The aim here is to find the thickness of a film with (100) faces at which Pb3O4 (Pbam) has a minimum direct gap of 2.963 eV, to within 0.020 eV. The runs were done with HSE06 in the unnamed code. Calculations are available only at the following settings: 6.8, 10.2, 13.6 and 17 Å.

The first run, at 13.6 Å, gives 2.614 eV. Too low so far, and one point is not enough to choose a direction. The second run, at 10.2 Å, gives 2.657 eV. The last step went the right way but not far enough, so the next run is at 6.8 Å, further on. It gives 2.975 eV. The search is finished: the result lies within the tolerance, reached in three runs.